### Finding the biaxial strain in the (001) plane that gives Mn4ZnO8 (C2/m) a target maximum atomic spin moment

At which biaxial strain in the (001) plane does the maximum atomic spin moment of Mn4ZnO8 (C2/m) come to 3.792 μB, within 0.006 μB? This was determined from PBE calculations in GPAW 26.7.0. Apart from 0, +0.8, +1.6 and +2.4 %, no settings are accessible to the runs.

A first calculation was made at 0 %, giving 3.756 μB. A result that is too low at the edge of the range leaves only one direction open. Accordingly, +0.8 % was chosen next, giving 3.794 μB. The target of 3.792 μB is thus met within tolerance, and the search stops here. If the runs are interpolated, exactly 3.792 μB corresponds to about +0.758 %.